Calculations with PBEsol, carried out in SIESTA, were used to determine the biaxial strain in the (001) plane at which the volume per atom of Al3NiCuRu3 (Amm2) equals 12.85 Å³ within 0.01 Å³. The search is restricted to the computed settings, namely -0.5, 0, +0.5 and +1 %.

The first run, at +1 %, gives 12.93 Å³. As stretching a crystal usually gives it more volume, and the value obtained so far was too high, the search continued with 0 %. The result was 12.76 Å³. A linear estimate from the last two results places the target near +0.53 %. The closest setting, +0.5 %, gives 12.85 Å³. This meets the target: at +0.5 %, the value is 12.85 Å³.

A complete list of the runs described above follows, arranged in the order of execution.

```
strain (%),volume per atom (Å³)
1,12.93
0,12.76
0.5,12.85
```